Screening crystals of space group P-6m2 by maximum zone-centre phonon frequency without LO shift

The question is which of 11 crystals of space group P-6m2 has a maximum zone-centre phonon frequency without LO shift of 294.4 cm⁻¹, within 20.0 cm⁻¹. We calculate the maximum zone-centre phonon frequency without LO shift one candidate at a time, with r2SCAN+rVV10 in the unnamed code. From earlier calculations we already know the volume per atom of every candidate. They are collected here.

| candidate | volume per atom (Å³) |
|---|---|
| NbWS4 | 18.8 |
| MoTeSe | 23.0 |
| InSe | 29.4 |
| WMoO4 | 11.3 |
| TiNbS4 | 19.6 |
| BN | 8.8 |
| NbReS4 | 18.6 |
| InTe | 35.8 |
| InS | 26.3 |
| WMoSe4 | 20.7 |
| GaTlSeS | 25.9 |

We are guided by earlier results for crystals of space group P-6m2, in which those with a larger volume per atom mostly show a lower maximum zone-centre phonon frequency without LO shift.

First we calculate TiNbS4 and obtain 399.3 cm⁻¹.

The result exceeds the target. Next comes MoTeSe, with a larger volume per atom of 23.0 Å³, and it gives 340.6 cm⁻¹.

A straight line through the last two results puts the target at a volume per atom of about 25.7 Å³. Of the remaining candidates, GaTlSeS comes nearest (25.9 Å³), and it gives 319.0 cm⁻¹.

The straight line through the two most recent results meets the target at a volume per atom near 29.2 Å³. So InSe is next, at 29.4 Å³, and it gives 228.5 cm⁻¹.

Treating the last two results as lying on a straight line, we expect the target near a volume per atom of 26.9 Å³. We take InS, whose volume per atom of 26.3 Å³ is closest, and get 296.3 cm⁻¹.

That matches the target of 294.4 cm⁻¹, so this crystal is the one sought.